### Setting the in-plane stress of WMoSeS3 (Cm): a search over biaxial strain in the (100) plane

Search over biaxial strain in the (100) plane for WMoSeS3 (Cm). Goal: in-plane stress -4.35 GPa ± 0.80 GPa. Each run uses PBE+D3(BJ) in VASP. Runs are available only at -3, -1.5, +1.5 and +3 %.

Starting at +3 %, the calculation gives 7.40 GPa. The value is too high. Since more stretching needs more tensile stress, the next setting is +1.5 %, which gives 3.90 GPa. The last two runs, joined by a straight line, put the target near -2.0 %. The run at -1.5 %, the closest setting available, gives -4.34 GPa. The target was -4.35 GPa. This result is within tolerance, and the search stops here.